## Lattice parameter a of MgAg2GeS4 (Ama2) as a function of share of S replaced by Te

To locate the share of S replaced by Te that brings the lattice parameter a of MgAg2GeS4 (Ama2) to 8.8937 Å (tolerance 0.0500 Å), we carried out a series of PET-MAD-S 1.6+D3(BJ) calculations with UPET. Calculations are available only at the following settings: 0, 25, 62.5, 87.5 and 100 %.

An initial calculation at 100 % yields 9.0358 Å. Since the initial calculation was performed at the extreme setting and already exceeded the target, the search could continue in one direction only. The setting 87.5 % was examined next and yielded 8.9123 Å. This lies within the tolerance of the target value, and the search therefore stops here.